Our question concerns Co4Si3Ge (R3): what biaxial strain in the (10-10) plane brings its mean nearest-neighbour distance to 2.288 Å, give or take 0.002 Å? To find out, we run PBEsol calculations in VASP. Keep in mind that runs are available only at -3, -2, -1 and 0 %, so the answer has to be one of these values.

We begin with a run at 0 %, which gives 2.313 Å.

Our current result is too high, and we know that stretching a crystal usually moves its atoms apart. This tells us which side of the range to search, and the next run, with -2 %, gives 2.288 Å.

Since the value now falls within the tolerance, no further runs are needed, and the search finishes after two runs.